A density of 8.009 g/cm³, to within 0.200 g/cm³, is the aim of a search among 10 crystals of space group Pca2_1. Candidates are calculated one at a time with PET-OMAD-S in UPET 0.3.1.

The mean atomic mass of each candidate is already known and is listed below.

| candidate | mean atomic mass (u) |
|---|---|
| BeSiN2 | 16.28 |
| HfO2 | 70.16 |
| ZrSe2 | 83.06 |
| PdSeS | 72.48 |
| PdTeSe | 104.33 |
| ZrS2 | 51.78 |
| PdPtSe4 | 102.90 |
| HfSe2 | 112.14 |
| ZrO2 | 41.07 |
| LiSiNO | 16.26 |

The choice is guided by earlier results for crystals of space group Pca2_1, in which those with a higher mean atomic mass mostly have a higher density.

A density of 3.184 g/cm³ is obtained for the first candidate, BeSiN2. This is too low, so a crystal with a higher mean atomic mass is taken next: ZrSe2, with 83.06 u. It gives 6.144 g/cm³. As the value is too low, HfSe2 is calculated next, its mean atomic mass being higher at 112.14 u. The result is 8.416 g/cm³. With a straight line through the last two results, the target is placed at a mean atomic mass of about 106.93 u. Of the candidates left, PdTeSe is nearest, at 104.33 u, and the result is 8.068 g/cm³. This crystal is therefore the one sought, and the search is ended.